Candidates: 12 crystals of space group R-3m. The elastic constant C13 of each is calculated in turn with PBEsol in the unnamed code until one reaches 39 GPa within 5 GPa. Candidate volumes per atom from earlier calculations are tabulated below.

```
candidate    volume per atom (Å³)
Pt3Ru2                       14.4
Sn2SeS3                      24.0
Y4Se3                        24.9
Cs4TiGeCl12                  29.5
Cs4GeSnCl12                  30.3
MgSn3C4N8                    14.5
Ti3Co4Ag                     12.6
Mg3ZnSi2O8                    9.5
Lu4Zn2CuIr                   19.2
Sc2AsS                       18.4
AgSnBi                       28.0
MgSn2P2                      21.8
```

Guide for crystals of space group R-3m: a larger volume per atom mostly means a lower elastic constant C13, according to earlier results.

Pt3Ru2 is calculated first. Its elastic constant C13 is 182 GPa.

The last value is too high. Moving to a larger volume per atom, the next candidate is Cs4TiGeCl12, with 29.5 Å³. It gives 7 GPa.

By a linear estimate from the last two results, the target lies at a volume per atom near 26.7 Å³. AgSnBi, at 28.0 Å³, is the closest remaining candidate and gives 35 GPa.

The target of 39 GPa is met by this crystal, and the search stops here.